The task: find, among 8 sheets that contain gallium, a crystal whose electron affinity is 4.128 eV within 0.009 eV. We run LDA in SIESTA 5.4.2, one candidate at a time. Structure relaxation was done first, with PBE+D3(BJ), and the values here build on those structures. For each candidate, the band gap is already known from earlier calculations, as listed here.

```
candidate          form  band gap (eV)
GaGeTe         2 layers            0.4
Ga3Se2S        2 layers            1.5
Ga3Te2Se       2 layers            1.3
GaTe           4 layers            0.4
GaSe           2 layers            1.4
Ga4Te2SeS  single layer            1.5
Ga8Se7S    single layer            2.0
GaS            4 layers            1.6
```

Among sheets that contain gallium, a larger band gap has mostly gone with a smaller electron affinity in earlier results. That guides which candidate we try.

1. For GaSe, the first candidate, the electron affinity is 4.162 eV.
2. Too high, which points to a larger band gap. Ga3Se2S, at 1.5 eV, gives 4.127 eV.

The search ends with Ga3Se2S at 4.127 eV, after two runs.